Search over biaxial strain in the (100) plane for a target in-plane stress of In8TeSe6S (Cm)

Goal: an in-plane stress of 1.1 GPa (tolerance 0.1 GPa) for In8TeSe6S (Cm), by adjusting the biaxial strain in the (100) plane. Method: PBE+D3(BJ) in the unnamed code. In this setup, runs are possible only at -1.6, -0.8, +0.8 and +1.6 %.

At +0.8 %, the first result was 0.6 GPa.

At this point the result is too low. I know that more stretching needs more tensile stress, so the next setting to try is +1.6 %. It gave 1.1 GPa.

The result lies within the tolerance of the target, so no further runs are needed.